**Finding the biaxial strain in the (0001) plane that gives Zn3GeO4 (R3m) a chosen density**

We want to find the biaxial strain in the (0001) plane at which Zn3GeO4 (R3m) has a density of 5.63 g/cm³, give or take 0.01 g/cm³. To do so, we run calculations with r2SCAN+rVV10 in VASP. The calculations can only be carried out at a fixed set of settings, namely 0, +0.5, +1 and +1.5 %.

We begin at 0 %, which gives 5.73 g/cm³.

It is known that stretching a crystal usually lowers its density. Because the result obtained so far is too high, the next run uses +1 %, and it yields 5.66 g/cm³.

A straight line through the last two runs reaches the target at about +1.43 %. The nearest available setting is +1.5 %, which gives 5.63 g/cm³.

That result lies within the tolerance, and the search ends here, after three runs.